# Biaxial strain in the (001) plane and the volume per atom of AlGaIn2Sb4 (Pmm2)

The task is to find the biaxial strain in the (001) plane that brings the volume per atom of AlGaIn2Sb4 (Pmm2) to 32.0 Å³. A deviation of up to 0.1 Å³ is accepted. We use PBEsol in VASP 6.6.1. The available settings are -1, 0, +1 and +2 %. No others can be used.

A first run at 0 % gives 31.7 Å³. A value that is too low calls for a change of setting. Since stretching a crystal usually gives it more volume, the change went toward +2 %. This gave 32.3 Å³. The last two runs define a straight line. It meets the target near +1.0 %. The nearest setting we can use is +1 %, which gives 32.0 Å³. The value falls within the tolerance. The search took three runs in all.